## Screening crystals that contain gallium by band gap

I look for a band gap of 3.807 eV, within 0.100 eV, among 13 crystals that contain gallium. The calculations are done with PBE+D3 in Quantum ESPRESSO 7.5, one crystal at a time. These values rest on structures that had already been relaxed, using PBEsol rather than the present method.

What I have to start with is the mean atomic mass of each candidate, listed below.

| candidate | structure | mean atomic mass (u) |
|---|---|---|
| Ga2O3 | R-3c | 37 |
| Ga3As2P | I-4m2 | 65 |
| Ga2BiAs | P3m1 | 106 |
| Ga2CuSnN4 | P-6m2 | 47 |
| Ga5InSbAs5 | P3m1 | 80 |
| GaInSb2 | P3m1 | 107 |
| Ga5SbAs3P | R3m | 73 |
| Ga2HgS4 | I-4 | 67 |
| Al2GaInO6 | R3 | 33 |
| K2GaAgF6 | Fm-3m | 37 |
| GaN | wurtzite | 42 |
| RbGaH4 | I-4m2 | 27 |
| AlGaIn2N4 | Cm | 48 |

For crystals that contain gallium, I know from earlier results that the band gap mostly falls as the mean atomic mass rises. Where I need a smaller band gap, I pick a candidate whose mean atomic mass is higher.

To begin, I calculate Ga3As2P and obtain a band gap of 0.904 eV. That is too low, so I turn to a crystal with a lower mean atomic mass: RbGaH4, at 27 u. It gives 3.856 eV. That meets the target 3.807 eV within the tolerance, so the search ends with this crystal.